### Exercise: searching crystals that contain tantalum for a wanted formation energy

Which crystal has a formation energy of -0.9319 eV/atom, within 0.1000 eV/atom? There are 13 crystals that contain tantalum to choose from. We calculate the formation energy for one at a time, with PBE in VASP. The table lists the mean nearest-neighbour distance for each candidate. These values come from earlier calculations.

```
candidate,structure,mean nearest-neighbour distance (Å)
Ta2Mo2CN,I-4m2,2.11
Ta2Ag,CdI2 type,2.64
TaCo2Ni,Pmm2,2.47
Ta4C,Pm-3m,2.34
ZrTa2N3,P-62m,2.16
TaNbAg2O6,P4/mmm,2.16
KTaO3,cubic perovskite,2.18
Na2TaNbO6,C2,2.05
TaAlN2,P-3m1,2.10
Hf2TaVO8,P2/m,2.01
TaWMoN3,R3,2.20
Ta3NbV2N6,P3,2.03
LiTaS3,R3c,2.38
```

Earlier results for crystals that contain tantalum show that those with a larger mean nearest-neighbour distance mostly have a higher formation energy. We use this to choose the next candidate. The first candidate is Hf2TaVO8. Its formation energy comes out as -3.0196 eV/atom. The result lies below the target. So we turn to LiTaS3, which has a larger mean nearest-neighbour distance of 2.38 Å. Its value is -0.9647 eV/atom. The search ends here, since this crystal is the one we looked for.